# Setting the volume per atom of YAlN2 (P3m1) by biaxial strain in the (0001) plane

The aim is the biaxial strain in the (0001) plane at which the volume per atom of YAlN2 (P3m1) comes to 14.34 Å³, within 0.03 Å³. The runs use PBEsol in Quantum ESPRESSO. No setting other than -2, -1, 0, +1 and +2 % can be run.

Run one, at -1 %: 13.96 Å³. The current value is too low, and stretching a crystal usually gives it more volume. This points to 0 % as the next setting. It gives 14.09 Å³. Drawing a straight line through the last two points puts the target near +1.9 %. At +2 %, the nearest available setting, the value is 14.32 Å³. This matches the target within the tolerance. The search ends here, after three runs.